At which biaxial strain in the (0001) plane does the volume per atom of Si5Ge4Sn3 (P3m1) reach 24.069 Å³, to within 0.030 Å³? Calculations with PBEsol in GPAW can answer that. The calculations can only be run at a fixed set of settings: -1.5, -1, -0.5 and 0 %.

Starting at 0 %, the calculation gives 24.262 Å³. It is well established that stretching a crystal usually gives it more volume. Given that the current value is too high, −0.5 % is the natural next choice, and it yields 24.073 Å³. This lands close enough to the target of 24.069 Å³, and the search stops there.